Matching a desired band gap within a set of crystals of space group Cm

Which of 12 crystals of space group Cm has a band gap of 1.305 eV, within 0.100 eV? To find out, we calculate the band gap of one candidate after another with r2SCAN in VASP. Before these calculations, all structures were relaxed with PBEsol.

The following table lists the candidates together with their known mean atomic mass.

| candidate | mean atomic mass (u) |
|---|---|
| Al3Ga3Sb5P | 77.5 |
| Al2B3N5 | 15.6 |
| ScInO3 | 41.6 |
| TaNb3O10 | 44.3 |
| HfNb3O8 | 48.8 |
| CdHg2S3 | 101.6 |
| Al4GaSb5 | 78.6 |
| In2SbN | 91.4 |
| Y3ScSi6N8O6 | 28.7 |
| Mg2GeTe2O2 | 58.3 |
| Al3Ga2As3P2 | 50.7 |
| AlIn2P3 | 58.3 |

For crystals of space group Cm, previous results indicate that the band gap is mostly smaller where the mean atomic mass is higher. This trend is used to choose candidates.

For ScInO3, the first crystal calculated, the result is 3.319 eV.

The result lies above the target. We therefore move to a higher mean atomic mass and calculate Al4GaSb5 (78.6 u), which yields 1.263 eV.

This crystal therefore meets the requirement, which completes the search.